This memo covers a search through 12 films with (11-20) faces for a surface energy of 1.993 J/m², with a tolerance of 0.060 J/m². I run PBEsol calculations in VASP on one candidate at a time.

The table below lists the mean nearest-neighbour distance of each candidate from earlier calculations.

```
candidate         crystal structure   film  mean nearest-neighbour distance (Å)
TiAl2Co(11-20)                  R3m  8.5 Å                                2.380
NaTaN2(11-20)                  R-3m  9.3 Å                                2.086
AlGaSbAs(11-20)                P3m1  8.4 Å                                2.492
TlAuP2(11-20)                   R3m  8.1 Å                                2.398
FeNi(11-20)                 WC type  8.6 Å                                2.419
Al3In2P5(11-20)                 R3m  4.0 Å                                2.355
In3AsP2(11-20)                 P3m1  6.3 Å                                2.547
MgSnPbSe3(11-20)               P3m1  6.2 Å                                2.665
ScInO3(11-20)              P6_3/mmc  5.1 Å                                2.000
CrSe(11-20)               NiAs type  7.4 Å                                2.487
AlB4As5(11-20)                  R3m  3.5 Å                                2.018
TaSiC2(11-20)                P6_3mc  4.8 Å                                1.877
```

Earlier results for films with (11-20) faces show that those with a larger mean nearest-neighbour distance mostly have a lower surface energy. This relation guides the choice among the candidates. First run: MgSnPbSe3(11-20), giving 0.536 J/m². Below the target, so next comes NaTaN2(11-20), whose mean nearest-neighbour distance is smaller at 2.086 Å. It gives 1.564 J/m². That is too low, so the next candidate should have a smaller mean nearest-neighbour distance. I chose TaSiC2(11-20), whose mean nearest-neighbour distance is 1.877 Å. It gives 2.006 J/m². This crystal meets the criterion, so I stopped after three runs.